**Finding the pressure that gives CsAu (CsCl type) a chosen lattice parameter a**

This section looks for the pressure at which the lattice parameter a of CsAu (CsCl type) comes to 3.8234 Å (to within 0.0200 Å). The calculations use PBEsol in VASP. The choice of settings is limited to 0, 2, 4 and 8 GPa, and no further values can be calculated.

A first calculation at 0 GPa yields 4.1697 Å. The value so far is too high. Since pressure usually shortens the lattice parameters, the next setting to try is 4 GPa, which gives 3.9419 Å. A linear estimate from the last two runs puts the target at roughly 6.1 GPa. We therefore run at 8 GPa, the closest available setting, and obtain 3.8216 Å. That is close enough to the target to count, and the search ends here.